Out of 12 crystals of space group P4mm, I wanted one whose mean nearest-neighbour distance came to 2.283 Å within 0.020 Å. I ran PBEsol calculations in VASP, one candidate after another.

The table below gives the known mean atomic mass of each candidate.

| candidate | mean atomic mass (u) |
|---|---|
| Pd2SiGe | 78 |
| SrZrO3 | 45 |
| TiVIn3Cu3 | 79 |
| AgBiO2 | 87 |
| RuSbO3 | 54 |
| V2Mn2SiGe | 52 |
| KTi2PC | 36 |
| Mn3Ir3Sn2 | 122 |
| NbRu2Mo | 98 |
| AlGaCoPd | 66 |
| Ti2W2SiGe | 94 |
| CaSc2Ge2 | 55 |

In earlier results for crystals of space group P4mm, the mean nearest-neighbour distance was mostly larger when the mean atomic mass was higher, which I used to pick the next candidate.

1. First I calculated RuSbO3. Its mean nearest-neighbour distance was 2.028 Å.
2. Since the value was too low, I went for AgBiO2, with a higher mean atomic mass of 87 u. It came out at 2.273 Å.

That was within the tolerance of the target, so this crystal was the one I was looking for.